Among 10 crystals that contain tin, a crystal with a mean nearest-neighbour distance of 1.88 Å (tolerance 0.02 Å) was sought. Each candidate was calculated in turn with rigid-ion Morse in LAMMPS. The mean atomic mass of each candidate was already known and is listed below.

| candidate | structure | mean atomic mass (u) |
|---|---|---|
| Mg2SnO4 | P-3m1 | 33.0 |
| MgSi2SnO7 | C2 | 28.3 |
| ZrSi4GeSn2O16 | Fmmm | 32.1 |
| Mg4SiSnO8 | P3m1 | 26.6 |
| SrSc2SnO6 | R32 | 39.2 |
| Ba3TiSn2O9 | P4/mmm | 56.1 |
| Si3SnO8 | Fmm2 | 27.6 |
| MgZn3Si2Sn2O12 | R3 | 35.3 |
| CoSnO3 | R-3 | 45.1 |
| TiSi2SnO8 | Pm | 29.2 |

The choice was guided by earlier results for crystals that contain tin, among which a higher mean atomic mass mostly went with a larger mean nearest-neighbour distance.

Run one was done for SrSc2SnO6 and gave 2.06 Å. Too high. The next candidate, TiSi2SnO8, had a lower mean atomic mass (29.2 u) and gave 1.83 Å. A straight line through the last two results put the target at a mean atomic mass of about 31.4 u. Of the remaining candidates, ZrSi4GeSn2O16 came nearest (32.1 u) and gave 1.87 Å. This crystal matched the requirement, and the search ended after three runs.